### Matching a target shortest interatomic distance in MgS (rock salt) by varying the isotropic strain

This search looks for the isotropic strain that brings the shortest interatomic distance of MgS (rock salt) to 2.606 Å, with a tolerance of 0.004 Å, using PBE calculations run in the unnamed code. We were able to run the calculations at -4.4, -2.62, -0.35 and 0 %, and at no other settings.

The first run, at 0 %, gives 2.615 Å.

With the value too high, the choice of the next setting follows from the fact that stretching the lattice lengthens the bonds. Accordingly, -2.62 % is tried next, and it yields 2.546 Å.

Drawing a straight line through the two most recent points gives roughly -0.34 % for the target. The closest setting we can use is -0.35 %, and it yields 2.606 Å.

After three runs, the setting -0.35 % gives 2.606 Å and satisfies the target.